Selecting among crystals that contain fluorine by elastic constant C13

To find a crystal with an elastic constant C13 of 41.5 GPa within 2.0 GPa among 12 crystals that contain fluorine, candidates are calculated one after another with SevenNet-l3i5 in SevenNet. The following table collects the volume per atom of each candidate from earlier calculations.

```
candidate	structure	volume per atom (Å³)
Eu3In2O5F2	I4/mmm	15.916
TaTeF2	P4/mmm	22.879
Cs4PtRhF12	P-3m1	20.105
CaPbF4	R-3m	15.959
KCuF2	P4/mmm	15.884
Cs4PtRuF12	P-3m1	20.056
Li2ZnCdF6	R3	11.782
YHF2	P4/mmm	20.554
Sc2Pb3O5F2	I4/mmm	15.599
GaCuF4	R-3m	11.279
CsRbClF	P4mm	35.612
KBiF6	P4_2/mcm	18.810
```

Among crystals that contain fluorine, a larger volume per atom mostly goes with a lower elastic constant C13, according to earlier results. The search uses this trend to pick the next candidate.

First, KCuF2 is calculated, giving an elastic constant C13 of 23.9 GPa. This is too low, so a crystal with a smaller volume per atom is next: GaCuF4, with 11.279 Å³. It gives 63.5 GPa. From a linear estimate, the target should correspond to a volume per atom of about 13.837 Å³. Next is Sc2Pb3O5F2, whose volume per atom of 15.599 Å³ is nearest to that, giving 41.7 GPa. With this result the crystal sought is found, and no further candidates are examined.